The effective electron mass is to be 0.16 mₑ, within 0.03 mₑ, for one of 11 crystals of four elements. Candidates are calculated singly with RPBE, using VASP. All structures were first relaxed using PBE. For reference, earlier calculations provide the minimum direct gap of every candidate:

```
candidate    structure  minimum direct gap (eV)
Ca2HfSnO6         Amm2                    3.144
AlInCdO4           R3m                    1.177
Ba2TaAlO6        Fm-3m                    3.584
Al2Ga6P7N           Pm                    0.827
AlGaIn2O6           R3                    2.078
LiTl2Bi3Se6       C2/m                    0.817
Li2Be2GeS         P4mm                    0.899
YSc2Al2N5          R3m                    1.362
NaLiNb2O6           R3                    3.246
Sr3MgNb2O9       P-3m1                    2.984
ScPb2BiO6         Imm2                    1.575
```

For crystals of four elements, earlier results show the effective electron mass is mostly larger where the minimum direct gap is larger. That points the way.

1. The calculation for Li2Be2GeS, taken first, gives 0.57 mₑ.
2. The value is too high. Moving to a smaller minimum direct gap, LiTl2Bi3Se6 (0.817 eV) gives 0.18 mₑ.

That is close enough to the target, so this crystal is the answer.